Among 17 crystals that contain magnesium, we look for a band gap of 2.8 eV within 0.1 eV. Candidates are run one after another with revPBE in SIESTA 5.4.2. Before these calculations, the crystal structures were relaxed with PBE.

The table below lists the mean atomic mass of each candidate, which is already known.

```
candidate   structure  mean atomic mass (u)
MgRuP2            R3m                    47
Mg3Au        P6_3/mmc                    67
Mg3Hg        P6_3/mmc                    68
Mg3Cd        P6_3/mmc                    46
MgZnSn2O6          R3                    42
MgPbSeS           R3m                    86
MgCd5Se3S3       P3m1                    77
MgGeO3           C2/c                    29
Mg2SiGeO6          Cm                    25
Mg2CdO3          Immm                    35
MgZn5Se3S3       P3m1                    57
MgIrP2            R3m                    70
MgZnGe2O6          R3                    33
MgGeO3           C2/m                    29
Mg3ZnO4          Cmmm                    25
MgMn5Se3S3       P3m1                    53
MgHgC2O6          R-3                    34
```

For crystals that contain magnesium, earlier results mostly pair a higher mean atomic mass with a smaller band gap. Candidates are picked with this in mind.

A first run on Mg3ZnO4 yields 3.3 eV. Too high. Moving to a higher mean atomic mass, we try MgZnGe2O6 (33 u) and get 2.8 eV. That matches the target of 2.8 eV, and the search among crystals stops here.